Among 11 crystals that contain boron, I am looking for one with a mean nearest-neighbour distance of 1.92 Å, within 0.03 Å. I calculate the mean nearest-neighbour distance one candidate at a time with LAK in VASP 6.6.1.

The following table lists the known mean atomic mass for each candidate.

```
candidate    structure  mean atomic mass (u)
AlBO3             R-3c                 17.16
MgSnB2O6           R-3                 26.06
Sc3TlB           Pm-3m                 70.01
ReB2          P6_3/mmc                 69.28
NiB          NiAs type                 34.75
BN         zinc blende                 12.41
Al2BP3           I-4m2                 26.28
AlGa2BN4            Pm                 29.16
AlBP2           Pmn2_1                 24.93
ScNbB4          P6/mmm                 30.18
B2SbAs           P-4m2                 54.58
```

Earlier results for crystals that contain boron indicate that the mean nearest-neighbour distance tends to be larger when the mean atomic mass is higher, so I chose candidates with this in mind.

Starting with ReB2, I get 1.96 Å for the mean nearest-neighbour distance. Since the result is too high, I moved to B2SbAs, whose mean atomic mass is lower at 54.58 u. The result is 2.17 Å. The result for B2SbAs moved away from the target, against the rule of thumb, so the mean atomic mass is not all that counts. I continue the search. Since the result is too high, I moved to NiB, whose mean atomic mass is lower at 34.75 u. The result is 1.93 Å. With this result, I have found the crystal I was looking for, after three runs.